## Screening crystals that contain nitrogen by band gap

Using HSEsol in VASP 6.6.1, we calculate the band gap of 14 crystals that contain nitrogen one after another until one reaches 0.55 eV within 0.10 eV. The calculations start from structures relaxed with PBE.

The following table gives the mean atomic mass of each candidate, available before the search.

<table>
<tr><th>candidate</th><th>structure</th><th>mean atomic mass (u)</th></tr>
<tr><td>ScAlIn2N4</td><td>P3m1</td><td>45</td></tr>
<tr><td>Y2ScAsN4</td><td>Pmm2</td><td>44</td></tr>
<tr><td>MgSiN2</td><td>R3m</td><td>20</td></tr>
<tr><td>ScAl2N3</td><td>Cm</td><td>23</td></tr>
<tr><td>ScGaN2</td><td>P3m1</td><td>36</td></tr>
<tr><td>Mg4HfN4</td><td>P-43m</td><td>37</td></tr>
<tr><td>LaYN2</td><td>P4/mmm</td><td>64</td></tr>
<tr><td>ScAl2InN4</td><td>Pm</td><td>34</td></tr>
<tr><td>MgGeN2</td><td>R-3m</td><td>31</td></tr>
<tr><td>MgAgN</td><td>half-Heusler</td><td>49</td></tr>
<tr><td>Sc4AlInN6</td><td>C2</td><td>34</td></tr>
<tr><td>Sc2InN3</td><td>C2/m</td><td>41</td></tr>
<tr><td>ZnGeN2</td><td>P2_1/c</td><td>42</td></tr>
<tr><td>ScAlN2</td><td>R-3m</td><td>25</td></tr>
</table>

The choice follows a trend from earlier results for crystals that contain nitrogen: those with a higher mean atomic mass mostly show a smaller band gap.

A first calculation for Mg4HfN4 gives 3.40 eV.

Being above the target, this points to a crystal with a higher mean atomic mass, and LaYN2, at 64 u, yields 0.48 eV.

With this result, the search finds the crystal that matches the target of 0.55 eV.